**Worked example: which biaxial strain in the (11-20) plane yields the wanted band gap for Al3InP4 (P3m1)**

We want the biaxial strain in the (11-20) plane at which Al3InP4 (P3m1) has a band gap of 2.708 eV. A deviation of up to 0.020 eV is acceptable. The calculations use PBEsol0 in PySCF. The crystal structures were relaxed beforehand with PBE. The calculations are limited to the settings 0, +1, +2 and +3 %.

We begin at 0 %. The result is 2.832 eV.

The first setting lies at the end of the range. Its value is too high. So the search continues on the one side that is left, with +1 %. This gives 2.716 eV.

This is within the tolerance. The search ends here.